Search over share of S replaced by Te for Li2S (antifluorite): the transverse speed of sound should come to 4.46 km/s within 0.10 km/s. Calculations: PBEsol, VASP. Runs are limited to 0, 25, 75 and 100 %.

Run 1 at 75 % yields 2.61 km/s. This is too low, but one point gives no direction. Trying 100 %, which gives 2.31 km/s. Wrong direction. Next run on the other side, at 25 %: 3.49 km/s. Continuing in the same direction to 0 % gives 4.47 km/s. That lies close enough to the target of 4.46 km/s, and the search stops here after four runs.